Matching a target volume per atom in Mg2Ge (antifluorite) by varying the isotropic strain

The isotropic strain is sought at which the volume per atom of Mg2Ge (antifluorite) reaches 21.1 Å³, within 0.2 Å³. This is answered by calculations with PBE in the unnamed plane-wave code. Available settings: -5.76, -3.12, -1.25, -0.76 and 0 %. No other settings can be run.

The search is started at −5.76 %. The result is 18.5 Å³.

−1.25 % is chosen next. The reason is that the current value is too low and a stretched lattice has more volume per atom. The run at −1.25 % gives 21.2 Å³. This is within the tolerance, and the search ends.